In this search, the setting that changes is the biaxial strain in its plane, and the goal is a maximum zone-centre phonon frequency without LO shift of 3781.41 cm⁻¹ for CdH2O2 (single layer), within 0.80 cm⁻¹. All runs use PBEsol in GPAW 26.7.0. It helps to keep in mind that the calculations cover just -2, -1, 0, +1 and +2 %, and nothing beyond these settings.

We begin at −1 %, which gives 3777.58 cm⁻¹. That is too low, and a single run does not show which way to move, so a second run is made at −2 %. It gives 3781.32 cm⁻¹. This result is within the tolerance, which brings the search to an end.